### Screening crystals of space group C2/m for a specified volume per atom

The question in this section is which of 13 crystals of space group C2/m has a volume per atom of 36.8 Å³, to within 1.0 Å³. The volume per atom was calculated one candidate at a time with PBE in VASP 6.6.1.

The following table lists the known mean atomic mass of each candidate.

| candidate | mean atomic mass (u) |
|---|---|
| Si3Sn4 | 79.9 |
| TiO | 31.9 |
| MgScC2N2 | 20.2 |
| In3PN2 | 67.2 |
| TaH4 | 37.0 |
| MgSi2N2 | 21.7 |
| Pb | 207.2 |
| GeSn2Te4 | 117.2 |
| Mo | 96.0 |
| K | 39.1 |
| AsTe2 | 110.0 |
| ZrH5 | 16.0 |
| Na | 23.0 |

The choice of candidates was guided by earlier results for crystals of space group C2/m, in which a higher mean atomic mass is mostly accompanied by a larger volume per atom. The search started with K, giving a volume per atom of 75.3 Å³. Since the result is too high, I moved to ZrH5, whose mean atomic mass is lower at 16.0 u, and this gives 6.3 Å³. A linear estimate based on the last two results suggests a mean atomic mass of about 26.2 u. Of the remaining crystals, Na (23.0 u) lies nearest to this, and its result is 37.1 Å³. This lies close enough to the target of 36.8 Å³, so the search ended with this crystal after three runs.